Which of 12 crystals of four elements has a formation energy of -0.7931 eV/atom, within 0.1000 eV/atom? The formation energy is calculated with r2SCAN in the unnamed code, one candidate at a time. The candidates and their mean atomic masses, known in advance:

```
candidate             mean atomic mass (u)
SrSc2NbO6 (R32)                      36.64
InAu2BS4 (I-4)                       80.98
Cu2HgSnS4 (I-4)                      71.83
Nb2CrWN2 (P4mm)                      74.94
TiVSi2Ge2 (F222)                     50.04
Sc4PdPt3Sb4 (P-43m)                 113.21
InCo4Sn2Sb (I4/mmm)                  88.72
Nb2V2WMo (C2/m)                      94.58
Mg2HfNbO6 (P4/mmm)                   41.60
AlGaAsP (I2_12_12_1)                 50.65
AlIn2BiAs2 (Cm)                     102.57
Ca2TaBiO6 (P4/mmm)                   56.61
```

In earlier results for crystals of four elements, those whose mean atomic mass is higher mostly have a higher formation energy. The selection follows this rule, restricted to crystals of four elements.

First candidate: AlIn2BiAs2, giving -0.2937 eV/atom.

Too high: the search moves to a lower mean atomic mass, choosing InCo4Sn2Sb (88.72 u). The result is 0.5474 eV/atom.

The result for InCo4Sn2Sb moved away from the target, against the rule of thumb, so the mean atomic mass is not all that counts. The search continues. The next candidate, Ca2TaBiO6, has a lower mean atomic mass of 56.61 u and gives -2.3262 eV/atom.

A linear estimate through the last two points gives a mean atomic mass of about 73.74 u, so Nb2CrWN2, at 74.94 u, is next. It yields -0.8396 eV/atom.

This crystal is the one that was looked for. No further candidates are checked.